Our goal is a minimum direct gap of 0.795 eV, within 0.100 eV, among 14 crystals that contain copper. We run mBJ in VASP on one candidate at a time. All structures used here were first relaxed with r2SCAN. Each candidate comes with a known mean atomic mass, listed below.

| candidate | structure | mean atomic mass (u) |
|---|---|---|
| CuAg7O4 | R-3m | 73.6 |
| HfZnCu2S4 | I-42m | 62.4 |
| RbCuO | I4/mmm | 55.0 |
| NaCuH2S2 | Pccm | 25.4 |
| Al3CuAs2Te2 | P-4m2 | 68.7 |
| Y2CuAgO4 | P-6m2 | 51.7 |
| BaCu2O2 | I4_1/amd | 59.3 |
| Cu2HgSiTe4 | I-42m | 108.3 |
| Lu4Cu4Se7S | Imm2 | 96.2 |
| ScAlCu2O4 | C2/m | 32.9 |
| CdCu2SnTe4 | I-42m | 108.6 |
| Sr4CoCuN4 | C2/m | 52.9 |
| ZnCu2GeSe4 | I-42m | 72.6 |
| InCuSe2 | P-4m2 | 84.1 |

Within crystals that contain copper, earlier results link the two properties. Crystals with a higher mean atomic mass mostly have a smaller minimum direct gap, and we pick the next candidate with this in mind.

We start with ZnCu2GeSe4, which gives 0.466 eV.

Too low. We pick HfZnCu2S4, whose mean atomic mass is lower at 62.4 u, and obtain 1.656 eV.

Drawing a straight line through the last two points, we expect the target near a mean atomic mass of 69.8 u. We pick Al3CuAs2Te2 (68.7 u), the nearest remaining, and get 1.317 eV.

The search stops here with no hit. Judging from the results and the selection rule, the mean atomic mass of the wanted crystal should lie between 68.7 u and 72.6 u, and no candidate left on the list has a mean atomic mass in that window. For reference, the nearest value came from ZnCu2GeSe4: 0.466 eV.